**Finding the share of Sn replaced by Al that gives Sn (I4_1/amd) a chosen distance to the site's neighbours**

At what share of Sn replaced by Al does the distance to the site's neighbours of Sn (I4_1/amd) come to 3.1455 Å, within 0.0080 Å? I answered this with PBE calculations in CP2K. For this part of the report, the only settings that could be modelled were 0, 3.12, 6.25 and 12.5 %.

The first run, at 3.12 %, gives 2.9898 Å. This is too low. One result is not enough to tell which way to move, so a second run was done at 12.5 %, and it gives 2.9824 Å. The value moved away from the target, so 0 %, on the opposite side, was tried next and gives 3.1492 Å. This lies close enough to the target of 3.1455 Å, and the search was therefore stopped after three runs. An interpolation between the runs suggests that exactly 3.1455 Å corresponds to about 0.07 %.

The table below lists all of the runs described above, in the order in which they were carried out.

```
share replaced (%)  mean distance to neighbours (Å)
3.12                                         2.9898
12.5                                         2.9824
0                                            3.1492
```